### Finding the biaxial strain in the (0001) plane at which Mg4As2O9 (P-3c1) reaches a given minimum direct gap

We searched for the biaxial strain in the (0001) plane that brings the minimum direct gap of Mg4As2O9 (P-3c1) to 3.44 eV within 0.01 eV, using PBE in VASP 6.6.1. Runs are available only at -3.6, -2.4, -1.2 and 0 %.

At −2.4 %, the starting value is 3.36 eV. The value is too low. With only one point, the direction is unclear, so we try −3.6 %, which gives 3.44 eV. The target, 3.44 eV, is met within tolerance, and the search ends.